### Minimum direct gap as a selection criterion for crystals of space group Cmc2_1

This section describes a search among 8 crystals of space group Cmc2_1 for one whose minimum direct gap equals 0.67 eV, within 0.04 eV. Each candidate is calculated individually with rev-vdW-DF2 in VASP.

Values of the volume per atom from earlier calculations are available for each candidate and are shown in the table below.

```json
[
  {"candidate": "GaInS3", "volume per atom (Å³)": 22.53},
  {"candidate": "SnTe", "volume per atom (Å³)": 32.04},
  {"candidate": "Sn2SbS2Br3", "volume per atom (Å³)": 29.36},
  {"candidate": "GeSnS2", "volume per atom (Å³)": 23.24},
  {"candidate": "Sn2SbS2I3", "volume per atom (Å³)": 31.95},
  {"candidate": "GePbO2", "volume per atom (Å³)": 16.54},
  {"candidate": "GeO", "volume per atom (Å³)": 15.07},
  {"candidate": "Sn2SbS2Cl3", "volume per atom (Å³)": 28.07}
]
```

Previous calculations on crystals of space group Cmc2_1 show a tendency for the minimum direct gap to be smaller when the volume per atom is larger. This tendency informs the choice of the next candidate. The search begins with GeSnS2. Its minimum direct gap is calculated to be 1.00 eV. The target has been exceeded, which calls for a larger volume per atom. The next candidate is Sn2SbS2Cl3, with 28.07 Å³, and the result is 1.00 eV. As the result is too high, a candidate with a larger volume per atom is taken next. For Sn2SbS2I3 (31.95 Å³), the calculation gives 0.67 eV. The value agrees with the target of 0.67 eV within the tolerance, so this crystal is the one being looked for.